## Formation energy among crystals of space group Imm2 that contain selenium

Which of 13 crystals of space group Imm2 that contain selenium has a formation energy of -0.5064 eV/atom, within 0.0300 eV/atom? The formation energy is calculated with PET-OMat-S in UPET 0.3.1, one candidate at a time.

The table below lists the mean nearest-neighbour distance of every candidate, taken from earlier calculations.

```
candidate	mean nearest-neighbour distance (Å)
Cd5Te4Se	2.80
Sb2As2Te4SeS	2.88
Zn5TeSeS3	2.43
Sn2Pb3Te3Se2	3.11
Sn3TeSeS	2.93
Zn7SeS6	2.37
MgZn4Te4Se	2.65
Cd2SnTeSe2	2.93
Zn3SeS2	2.38
Ge3TeSeS	2.65
Pb3TeSeS	3.05
MgZnCd2Se4	2.57
Mg2Cd3SeS4	2.68
```

The search draws on a trend seen earlier for crystals of space group Imm2 that contain selenium: a larger mean nearest-neighbour distance mostly comes with a higher formation energy.

1. We start with Mg2Cd3SeS4: -0.8366 eV/atom.
2. The result falls short of the target. Moving to a larger mean nearest-neighbour distance, we take Sn3TeSeS (2.93 Å), which gives -0.3600 eV/atom.
3. A straight line through the last two results puts the target at a mean nearest-neighbour distance of about 2.85 Å. Of the remaining crystals, Sb2As2Te4SeS comes nearest (2.88 Å) and gives 0.0593 eV/atom.
4. Contrary to the rule of thumb, Sb2As2Te4SeS lies further from the target than the previous candidate. The mean nearest-neighbour distance evidently does not decide the outcome alone, and the search goes on. To bring the value down, Cd5Te4Se is chosen for its smaller mean nearest-neighbour distance of 2.80 Å. It yields -0.4894 eV/atom.

This crystal meets the target of -0.5064 eV/atom, and the search stops here.